For LiInTe2 (I-42d), we look for the biaxial strain in the (001) plane at which the maximum zone-centre phonon frequency without LO shift equals 323.51 cm⁻¹ within a tolerance of 2.00 cm⁻¹. The answer is found by running PBEsol calculations in SIESTA at several settings. Calculations in this data set can be run only at 0, +1.5, +3 and +4.5 %, and no intermediate settings are available.

At 0 %, the starting point, the calculation yields 333.12 cm⁻¹. The search began at one end of the settings, where the result turned out too high. Only one direction was left open after that, and the following run, at +1.5 %, gave 322.16 cm⁻¹.

The result falls within the tolerance around the target 323.51 cm⁻¹, which ended the search after two runs. The interpolated setting for exactly 323.51 cm⁻¹ lies at about +1.32 %.